**Effective hole mass among crystals that contain zinc**

The candidates are 11 crystals that contain zinc. The goal is an effective hole mass of 0.347 mₑ, within 0.010 mₑ. We calculate the effective hole mass of one candidate after another, with PBEsol in GPAW 26.7.0. The geometries used here were relaxed with another method, r2SCAN. Earlier calculations give the band gap of each candidate. The table lists them.

| candidate | band gap (eV) |
|---|---|
| Zn2BeSeS2 (P3m1) | 1.9 |
| ZnGeP2 (I-42d) | 1.1 |
| ZnCd3S4 (Pm) | 1.1 |
| Zn4TeSeS2 (Pm) | 0.6 |
| Zn2AlCuTe4 (I-42m) | 1.0 |
| Mg3ZnSi2Sn2O12 (P1) | 2.2 |
| ZnCd3Te4 (Pm) | 0.6 |
| ZnGaInTe4 (I-4) | 0.9 |
| ZnCd3Se4 (Pm) | 0.6 |
| Zn2BeS3 (P3m1) | 2.7 |
| Mg3Zn2BeCd2S8 (Cmm2) | 2.2 |

For crystals that contain zinc, those with a larger band gap mostly have a larger effective hole mass. This guides the choice.

1. First candidate: Zn2AlCuTe4. Result: 0.235 mₑ.
2. Too low. Next is ZnGeP2, whose band gap is larger (1.1 eV). The result is 0.184 mₑ.
3. This is further from the target, not closer. So the band gap is not the only factor. We go on with the search after ZnGeP2. Since that is too low, we pick a crystal with a larger band gap, namely Zn2BeSeS2 at 1.9 eV. It gives 0.352 mₑ.

The result meets 0.347 mₑ. This is the crystal we sought, found after three runs.